A crystal with the wanted transverse speed of sound among crystals of space group C2 that contain sulfur

The target was a transverse speed of sound of 1.795 km/s, within 0.030 km/s. The candidates were 12 crystals of space group C2 that contain sulfur. I calculated one at a time, with PET-OMat-S in UPET.

From earlier calculations, the candidates have the following mean nearest-neighbour distances.

| candidate | mean nearest-neighbour distance (Å) |
|---|---|
| TiSn3Se2S6 | 2.5398 |
| Mg4Hg2Te4SeS | 2.6906 |
| In2Cu2Se3S | 2.4157 |
| Cu2B2Te3S | 2.1691 |
| Ga4Ag2As2SeS3 | 2.4257 |
| In2Cu2TeS3 | 2.4113 |
| In2Cu2SeS3 | 2.3865 |
| Cs3RbGa4S8 | 2.6507 |
| Ga2Cu2Se3S | 2.3582 |
| Zn4Hg2Te4SeS | 2.5939 |
| CdAg2SiSe2S2 | 2.3531 |
| In2CuAgSe2S2 | 2.4394 |

I chose by mean nearest-neighbour distance. In earlier results for crystals of space group C2 that contain sulfur, crystals with a larger mean nearest-neighbour distance mostly have a lower transverse speed of sound.

1. I started with In2Cu2Se3S, which gave 2.017 km/s.
2. That is too high, so I picked a crystal with a larger mean nearest-neighbour distance: TiSn3Se2S6, at 2.5398 Å. It gave 2.319 km/s.
3. That didn't follow the rule. The result for TiSn3Se2S6 moved away from the target, so more than mean nearest-neighbour distance matters here. I kept going. As the result lay above the target, Mg4Hg2Te4SeS was taken next for its larger mean nearest-neighbour distance of 2.6906 Å, and it gave 1.673 km/s.
4. The last two results, on a straight line, call for a mean nearest-neighbour distance near 2.6621 Å. Among the remaining crystals, Cs3RbGa4S8 is closest with 2.6507 Å. Its result was 1.355 km/s.
5. The rule of thumb failed for Cs3RbGa4S8. Its result moved away from the target, so mean nearest-neighbour distance doesn't decide everything. The search went on. To raise the value, the next choice has a smaller mean nearest-neighbour distance: Zn4Hg2Te4SeS, with 2.5939 Å, giving 1.780 km/s.

That matches 1.795 km/s within the tolerance. This is the one. It took five runs.